The question is at which share of Se replaced by S the lattice parameter a of CsK3Se6 (Cm) reaches 10.002 Å, within 0.020 Å. We answer it with PBEsol calculations in GPAW 26.7.0. The settings we can actually compute are 0, 16.7, 66.7, 83.3 and 100 %, and no others.

Run one, at 16.7 %: 10.524 Å.

That is too high. One run does not tell us which way to go, so we try 0 % next and get 10.615 Å.

That step went the wrong way, so we try 66.7 %, on the other side. It gives 10.213 Å.

That step went the right way but not far enough, so we go on to 100 %. It gives 10.013 Å.

That lands within the tolerance around the target 10.002 Å, and we stop.

All the runs so far appear below, from first to last.

```
share replaced (%)	a (Å)
16.7	10.524
0	10.615
66.7	10.213
100	10.013
```